Search for a target bulk modulus among crystals that contain zinc

This section looks for a bulk modulus of 43 GPa, to within 5 GPa, among 15 crystals that contain zinc. The bulk modulus of each candidate is computed separately with MACE-MPA-0 in MACE.

Values of the mean nearest-neighbour distance for all candidates were available from earlier calculations and are collected below.

| candidate | mean nearest-neighbour distance (Å) |
|---|---|
| ZnAl4CdO8 (F-43m) | 1.9527 |
| Nb4ZnPbC2 (P-6m2) | 2.3930 |
| ZnCdO2 (Cmmm) | 2.0523 |
| ZnGaS2Cl (P2/m) | 2.4040 |
| Zn7Se3S4 (R3m) | 2.3932 |
| Zn4Cd2Te3S3 (Cm) | 2.4947 |
| Zn3CdSn2O8 (Pm) | 2.0233 |
| Zn4HgSeS4 (R3m) | 2.3922 |
| Hf2ZnO5 (Cmcm) | 2.0290 |
| Zn2SeS (R3m) | 2.3914 |
| Zn3Al2SnO8 (Cm) | 1.9466 |
| Mg2Zn5CdO8 (P1) | 2.0047 |
| ZnCu7 (P2/m) | 2.5709 |
| Li4ZnRh2Pb (R3m) | 2.5975 |
| Ca8ZnSnO10 (R-3m) | 2.3914 |

Since earlier results for crystals that contain zinc mostly pair a larger mean nearest-neighbour distance with a lower bulk modulus, the candidates are chosen accordingly.

The first candidate is Zn4HgSeS4, with a bulk modulus of 61 GPa. The value is too high, so we turn to Zn4Cd2Te3S3, whose mean nearest-neighbour distance is larger at 2.4947 Å. Its result is 45 GPa. This crystal meets the target of 43 GPa within the tolerance, and the search stops.